The question is what strain along [001] under uniaxial stress brings the uniaxial stress of TiTaWSi6 (P2) to 10.26 GPa, give or take 1.00 GPa. It is settled by PBEsol calculations in VASP. The choice is restricted to -3, -1.5, +1.5 and +3 %.

First run at +1.5 %: the result is 5.21 GPa. +3 % is tried next because the value so far is too low and more stretching needs more tensile stress. The result is 9.90 GPa. This lies close enough to the target of 10.26 GPa, and the search stops after two runs.